**Finding the shear strain between [001] and [110] that gives MgS (rock salt) a chosen minimum direct gap**

This section searches for the shear strain between [001] and [110] that gives MgS (rock salt) a minimum direct gap of 3.333 eV, within 0.010 eV, using PBE in VASP. In this workflow the setting can take the values 0, +1.8, +3.6 and +5.4 % and nothing in between.

The search begins with a run at 0 %, which gives 3.619 eV.

The first run used the setting at one end of the available range, and its result was too high. That leaves only the settings on one side, so the workflow moves on to +1.8 %, which gives 3.533 eV.

The linear estimate from the last two runs is about +6.0 %, so the next run is at +5.4 %, the nearest available setting. It gives 3.332 eV.

With that, the target is reached within the tolerance and the workflow stops.